Starting from 15 crystals of space group Cm, candidates were calculated one by one with PBE+D3(BJ) in VASP 6.6.1 to find one with a volume per atom of 11.811 Å³, within 0.600 Å³.

The table below gives the known mean atomic mass of each candidate.

| candidate | mean atomic mass (u) |
|---|---|
| Pt4TeSe4S3 | 110.0 |
| GaB3PN3 | 21.9 |
| HfPtSe3S | 107.1 |
| AlInTeSe2 | 85.5 |
| Nb3MoSe3S5 | 64.3 |
| AlAuBr2Cl2 | 75.8 |
| Ti2SeS3 | 45.1 |
| Hf2TiSnS8 | 65.0 |
| NbMo2S6 | 53.0 |
| InBi2SbSe6 | 112.8 |
| GaB3P2N2 | 24.0 |
| Pt4Te3Se4S | 125.9 |
| Al2GaInSe6 | 71.2 |
| In2BiSbTe6 | 132.6 |
| Y2C2IBr | 68.1 |

Candidates were chosen using a trend seen in earlier results for crystals of space group Cm, where a higher mean atomic mass mostly came with a larger volume per atom.

The first calculation, for NbMo2S6, gave a volume per atom of 17.341 Å³. The value exceeded the target, so the search moved to a lower mean atomic mass, taking GaB3PN3 (21.9 u). It gave 11.415 Å³. With this, the crystal matching 11.811 Å³ had been found, after two runs.